This entry documents a search among 9 crystals that contain tellurium for a mean nearest-neighbour distance of 2.6322 Å (tolerance 0.0400 Å), evaluating candidates individually with r2SCAN in the unnamed plane-wave code. For every candidate, the mean atomic mass is available in advance, as shown here.

```
candidate      structure  mean atomic mass (u)
Cd6TeSeS4           C222                 84.11
Sr2NiTeO6           Immm                 45.75
Be4Te3O            P-43m                 54.36
Ga4Te2SeS3            Cm                 70.92
In2CuAgTe2Se2         C2                101.77
ZrTe             WC type                109.41
In2Ag2TeSe3         Fmm2                101.24
Cu2Ag2TeO6          C2/m                 51.49
LaTe           rock salt                133.25
```

Among crystals that contain tellurium, a higher mean atomic mass has mostly gone with a larger mean nearest-neighbour distance in earlier results, and the search uses this as a guide. For Ga4Te2SeS3, the first crystal calculated, the mean nearest-neighbour distance is 2.3687 Å. This result is too low. A crystal with a higher mean atomic mass is therefore next. This is Cd6TeSeS4, with a mean atomic mass of 84.11 u. It gives 2.5869 Å. Too low, so the search moves to a higher mean atomic mass. In2Ag2TeSe3, with 101.24 u, gives 2.6498 Å. The search therefore ends with this crystal, having required three runs in total.